Search over thickness of a film with (11-20) faces for a target minimum direct gap in MgZnO2 (R3m)

Our aim was to locate the thickness of a film with (11-20) faces at which MgZnO2 (R3m) has a minimum direct gap of 2.023 eV, allowing a deviation of 0.010 eV, and we did this through a series of PBEsol calculations in VASP. The calculations could only be carried out at 4.9, 6.5, 8.1 and 9.7 Å, so the answer has to be read from these settings.

The search opened with a run at 6.5 Å, which gave 2.132 eV.

That was higher than wanted, but one run could not show which way to go, so we probed at 8.1 Å as well and found 2.022 eV.

That is close enough to the target of 2.023 eV, and no further runs were needed.